Among 9 crystals of space group Fm-3m, we search for one with a mean nearest-neighbour distance of 2.77 Å within 0.01 Å, calculating each candidate separately with GFN1-xTB in tblite.

The candidates, with their known mean atomic mass, are:

| candidate | mean atomic mass (u) |
|---|---|
| CdAg6Cl8 | 69.55 |
| TiIr7 | 174.18 |
| Rh7Sn | 104.89 |
| AlPd7 | 96.49 |
| Si3Sn | 50.74 |
| ZnAg6Cl8 | 66.41 |
| TiRh7 | 96.03 |
| Pt7Sb | 185.92 |
| Pt7Sn | 185.53 |

For crystals of space group Fm-3m, a higher mean atomic mass mostly goes with a larger mean nearest-neighbour distance, as earlier results show. We use this to choose.

A first calculation on Rh7Sn returns 2.70 Å.

Too low, then. Next is TiIr7, whose mean atomic mass of 174.18 u is higher, and it yields 2.77 Å.

That result matches the target of 2.77 Å, and the search stops after two runs.